For NaSrIn3P4 (P-43m), the biaxial strain in the (001) plane required to bring the band gap to 0.476 eV, within 0.010 eV, was established by a series of r2SCAN calculations with the unnamed code. Only the settings 0, +1, +2 and +3 % could be sampled in the calculations.

The search was started at 0 %, where 0.638 eV was found.
The first run sat at the edge of the available settings and exceeded the target. The search therefore moved inward to +1 %, where the result was 0.559 eV.
A linear estimate from the previous two runs suggests +2.1 %. Accordingly, +2 % was chosen as the nearest available setting, yielding 0.478 eV.
This result agrees with the target within the tolerance, so that no further runs were required.